Among 15 films that contain iron, we seek one with a net spin moment per atom of 0.91 μB ± 0.09 μB, computing candidates in turn with r2SCAN using VASP 6.6.1. Structures were relaxed beforehand with PBEsol. Previously calculated densities of states near the Fermi level of the candidates are given below.

```
candidate       crystal structure                     film  DOS within 0.2 eV of the Fermi level (states/eV per atom)
Mn3Fe4(0001)                 R-3m                    5.6 Å                                                        0.8
FeBi2(101)                 I4/mcm                   10.9 Å                                                        0.6
Fe4B3(001)                   C2/c                    3.7 Å                                                        0.4
FeCoNi(100)                  I4mm                    3.7 Å                                                        0.8
Mn2Fe5Si7(110)                  –  14 Å, Mn at the surface                                                        0.2
FeCo(001)                    P2/c                    5.7 Å                                                        0.6
Fe2BiAs3(100)                   –  10 Å, Bi at the surface                                                        0.6
FeNiB2(010)                Pmc2_1                   11.7 Å                                                        0.4
AlFe2B2(100)                 Cmmm                    5.8 Å                                                        0.5
Fe3Pt(111)             Cu3Au type                    4.2 Å                                                        0.8
CrFeCoGe(110)               F-43m                    4.0 Å                                                        1.1
FeNiB(110)                   Fmmm                    7.1 Å                                                        0.6
Mn2Fe5Co3(110)                  –  10 Å, Mn at the surface                                                        0.6
ZrFe2Si2(100)              I4/mmm                    3.8 Å                                                        0.6
FeNiPt(11-20)                P3m1                    6.6 Å                                                        0.7
```

Earlier results for films that contain iron show that a higher density of states near the Fermi level mostly goes with a larger net spin moment per atom, which guides the choice. The first candidate, AlFe2B2(100), gives 0.73 μB. Too low. A higher density of states near the Fermi level is needed, so FeBi2(101) (density of states near the Fermi level 0.6 states/eV per atom) is calculated, giving 0.89 μB. This is the crystal sought, found after two runs.